This search looks among 14 crystals of four elements for a transverse speed of sound of 4.7 km/s, within 0.1 km/s, calculating one candidate at a time with SevenNet-0 in SevenNet.

Known values of mean atomic mass for all candidates are as follows.

| candidate | structure | mean atomic mass (u) |
|---|---|---|
| LaLuGa2O6 | P4/mmm | 55 |
| Al2Ga5Sb4As3 | R3m | 80 |
| Si2GeSnO8 | Pm | 31 |
| SrMnNiAs2 | I-4m2 | 70 |
| Sr2ScTaO6 | P4/mmm | 50 |
| Sr2HfTaO6 | P4/mmm | 63 |
| HfTiPb2O6 | P4mm | 74 |
| YInCd2O5 | P6_3/mmc | 57 |
| TaNbB2O8 | Pmma | 35 |
| Al3Co2CuRu2 | P2/m | 58 |
| Co5Ni3Si3Ge5 | Pm | 57 |
| Na2LiAlF6 | Fm-3m | 19 |
| MgZn2CdSe4 | Cm | 73 |
| Li2Ga2TeO3 | C2 | 41 |

Among crystals of four elements, a higher mean atomic mass has mostly gone with a lower transverse speed of sound in earlier results. The search uses this as a guide.

The first candidate is HfTiPb2O6, with a transverse speed of sound of 2.2 km/s.

Since the result is too low, Si2GeSnO8 is chosen for its lower mean atomic mass (31 u). It gives 4.9 km/s.

Drawing a straight line through the last two results points to a mean atomic mass of about 34 u. TaNbB2O8, with 35 u, is nearest among those left and gives 4.7 km/s.

With the target of 4.7 km/s met within the tolerance, this crystal is the one that was looked for.